At which biaxial strain in the (001) plane does YRe2SiC (Cmcm) have a strain normal to the plane of -1.89 %, within 0.20 %? Calculations with PBE in VASP provide the answer. Runs exist for -2, -1, +1 and +2 % and for no other settings, so the question has to be answered on this grid.

At +1 %, the starting point, the result is -1.00 %.

Our current result is too high. We know from physics that a crystal that is stretched in a plane usually gets thinner across it. This points to +2 % as the next setting, and the calculation gives -2.01 %.

The result therefore meets the target of -1.89 % within the tolerance, and we end the search.

If we interpolate between the runs, the value -1.89 % itself is reached at roughly +1.88 %.